## Search among crystals of space group Fm-3m for a given net spin moment per atom

The aim is to find which of 10 crystals of space group Fm-3m has a net spin moment per atom of 0.44 μB, within 0.06 μB. The net spin moment per atom is calculated for one candidate at a time with r2SCAN in VASP. All structures had previously been relaxed with LDA. The following values of the density of states near the Fermi level come from earlier calculations on the candidates.

```
candidate	DOS within 0.2 eV of the Fermi level (states/eV per atom)
Mn6GaAgN2	0.59
Sr2FeCoO6	0.42
Mn6ZnGaN2	0.69
Ba2FeCoO6	0.40
Cs2TlNiF6	0.15
FeCoPb2O6	0.48
La2TiMnO6	0.28
Cr3Te	0.85
La2MnRuO6	0.30
La2AlFeO6	0.69
```

To steer the search, the trend from earlier results for crystals of space group Fm-3m is used. Where the density of states near the Fermi level is higher, the net spin moment per atom is mostly larger as well.

The first calculation, for La2TiMnO6, yields a net spin moment per atom of 0.10 μB.

The result is too low, so the next candidate has a higher density of states near the Fermi level: Ba2FeCoO6, at 0.40 states/eV per atom. It gives 0.69 μB.

Fitting a straight line to the last two points gives a target density of states near the Fermi level near 0.35 states/eV per atom. La2MnRuO6, with 0.30 states/eV per atom, is the nearest candidate left and gives 0.41 μB.

The calculation for La2MnRuO6 gives 0.41 μB, which meets the target of 0.44 μB after three runs.